This search runs through 8 crystals with the Heusler structure that contain antimony to find a density of states near the Fermi level of 0.48 states/eV per atom, allowing 0.01 states/eV per atom. Calculations with PBEsol in Quantum ESPRESSO are done for one crystal at a time. Values of the mean nearest-neighbour distance from earlier calculations are given below for all candidates.

| candidate | mean nearest-neighbour distance (Å) |
|---|---|
| ScNi2Sb | 2.67 |
| NaAg2Sb | 2.96 |
| TiNi2Sb | 2.62 |
| NaAu2Sb | 2.95 |
| Li2CuSb | 2.70 |
| MnPt2Sb | 2.78 |
| HfNi2Sb | 2.69 |
| ZrNi2Sb | 2.70 |

Previous results for crystals with the Heusler structure that contain antimony relate the two properties. Those with a larger mean nearest-neighbour distance mostly have a lower density of states near the Fermi level, and this directs the choice.

The search starts with TiNi2Sb, which gives 0.55 states/eV per atom.

This is too high, so a crystal with a larger mean nearest-neighbour distance is next: HfNi2Sb, with 2.69 Å. It gives 0.35 states/eV per atom.

A straight line through the two most recent points reaches the target at a mean nearest-neighbour distance of roughly 2.64 Å. The nearest candidate left is ScNi2Sb, at 2.67 Å, and its result is 0.48 states/eV per atom.

This crystal is the one sought, and the search ends.